This search finds the biaxial strain in the (0001) plane for which MgSiN2 (R3m) reaches a volume per atom of 10.898 Å³, with a tolerance of 0.060 Å³. Runs use PBE in VASP 6.6.1. The answer must come from runs at -1.5, 0, +1.5 and +3 %, since these are the only settings that can be computed.

Starting at 0 % gives 11.070 Å³.

The current value is too high, and stretching a crystal usually gives it more volume. The search therefore moves to -1.5 %. The result there is 10.794 Å³.

Look at -1.5 % and 0 %. No other setting lies between them. The target of 10.898 Å³ falls between their results. But both results miss the tolerance. So the search ends with -1.5 % as the closest, at 10.794 Å³. Drawing a straight line between the two results gives about -0.9 %.